The lattice parameter c of NaLiSn4Cl10 (I422) as a function of pressure

This exercise finds the pressure giving NaLiSn4Cl10 (I422) a lattice parameter c of 13.117 Å, within 0.040 Å. All runs are PET-MAD-S 1.6 calculations in UPET 0.3.1. Only the settings 0, 2, 4 and 6 GPa are available for runs.

Starting at 0 GPa gives 13.522 Å. So far the result is too high. We know that pressure usually shortens the lattice parameters. This points to 4 GPa as the next setting, which gives 12.841 Å. Fitting a straight line to the last two results puts the target near 2.4 GPa. The run at 2 GPa, the nearest setting, gives 13.139 Å. The deviation from the target of 13.117 Å is within the tolerance, so no further runs are needed.

The table below lists all runs described above, in the order in which they were made.

```
pressure (GPa)   c (Å)
0               13.522
4               12.841
2               13.139
```